## Which share of Cu replaced by Pt gives the wanted density for Cu4Ag3 (I4/mmm)

The density of Cu4Ag3 (I4/mmm) should come to 13.861 g/cm³, within 0.300 g/cm³. I search over the share of Cu replaced by Pt, with PBEsol in VASP. I can only run the calculation at 0, 25, 50, 87.5 and 100 %.

At 87.5 % the result is 16.034 g/cm³. Too high. One run does not show which way to go, so I try 25 %. It gives 11.884 g/cm³.

The last two points, joined by a straight line, put the target near 55 %. Closest available: 50 %. It gives 13.674 g/cm³. That is within the tolerance, so I stop here.